Which of 13 crystals that contain tantalum has an elastic constant C33 of 297 GPa, within 20 GPa? We calculate the elastic constant C33 one candidate at a time with SevenNet-l3i5 in SevenNet. The table below lists the volume per atom for each candidate, taken from earlier calculations.

| candidate | structure | volume per atom (Å³) |
|---|---|---|
| YTaCu8Ag2 | R3m | 14.3 |
| K3Ta2NbO9 | P-3m1 | 13.2 |
| TaNbVC3 | I4mm | 10.7 |
| TaMoN2 | P-3m1 | 10.9 |
| TaCr2MoCN3 | P3m1 | 9.8 |
| Sc2TaNbFe2Ru2 | P4mm | 15.5 |
| Ti2Ta3NbN6 | P-6m2 | 10.5 |
| HfTaNbSi3 | I4mm | 17.8 |
| Ta2CdO6 | P4_2/mnm | 12.8 |
| TaNb2CN2 | P-6m2 | 11.3 |
| Ta6Si2B | P-62m | 15.7 |
| TiTa2Co9 | P-3m1 | 12.0 |
| LaTa2TlO7 | P4/mmm | 15.7 |

The choice is guided by earlier results for crystals that contain tantalum, where a larger volume per atom mostly went along with a lower elastic constant C33. The calculation for TaMoN2, our first candidate, gives an elastic constant C33 of 469 GPa. The value is above the target. A larger volume per atom is therefore sought, and K3Ta2NbO9 (13.2 Å³) is calculated next, giving 293 GPa. After two runs, K3Ta2NbO9 turns out to meet the target, with a value of 293 GPa.